Which of 13 crystals that contain tantalum has a density of states near the Fermi level of 0.42 states/eV per atom, within 0.01 states/eV per atom? The density of states near the Fermi level is calculated with PBEsol in the unnamed code, one candidate at a time.

Below, each candidate is listed with its known mean atomic mass.

```
candidate	structure	mean atomic mass (u)
LaMg2TaO6	P4/mmm	46
ZrHf2TaN4	I-4m2	86
SrCaTa2O6	I-42m	59
Ta3VCN3	P3m1	81
TaNb3N4	Imm2	64
HfTaNb2N4	P4mm	75
Ta2Nb3CN4	I4/mmm	71
SrCaTa2O6	P4/mmm	59
TaVSi	P4/nmm	87
Ta3Nb2N5	Amm2	80
TaAlCoPt	P4mm	115
TaW2C3	P-6m2	97
TaSbSe4	Cmmm	103
```

Among crystals that contain tantalum, a higher mean atomic mass has mostly gone with a higher density of states near the Fermi level in earlier results. The search uses this to pick the next candidate.

The first candidate is TaVSi, with a density of states near the Fermi level of 0.76 states/eV per atom. This is too high, so a crystal with a lower mean atomic mass is next: LaMg2TaO6, at 46 u. It gives 0.23 states/eV per atom. Since the value is below the target, Ta2Nb3CN4 is chosen for its higher mean atomic mass of 71 u. Its result is 0.42 states/eV per atom. This is the crystal sought. The search took three runs.